The goal here is to find the pressure at which AlGa2P3 (Cm) has a lattice parameter a of 14.143 Å, within 0.010 Å. We answer this with PBEsol, using VASP. Calculations are available at 0, 1, 2, 3 and 4 GPa and at no other settings.

We start at 0 GPa. This gives 14.294 Å. To correct a value that is too high, we use the fact that pressure usually shortens the lattice parameters. This leads to 1 GPa, and the run gives 14.242 Å. If we draw a straight line through the last two results, it meets the target at roughly 2.9 GPa. We use the closest setting, 3 GPa, and obtain 14.144 Å. This is within the tolerance, so the search ends after three runs.